# Biaxial strain in the (10-10) plane required for a target in-plane stress of HfSiO4 (P-6m2)

Calculations with PBEsol in the unnamed plane-wave code determine the biaxial strain in the (10-10) plane at which the in-plane stress of HfSiO4 (P-6m2) comes to -1.22 GPa, within 0.20 GPa. The choice of setting is restricted to -2, -1, +1 and +2 %.

First run: +1 %, with 1.14 GPa. With the value too high and given that more stretching needs more tensile stress, the next run uses -2 %. It gives -2.13 GPa.

The last two runs, joined by a straight line, reach the target at about -1.2 %. The run at -1 %, the nearest setting, yields -1.09 GPa. The result is within the tolerance, so the search stops here, after three runs.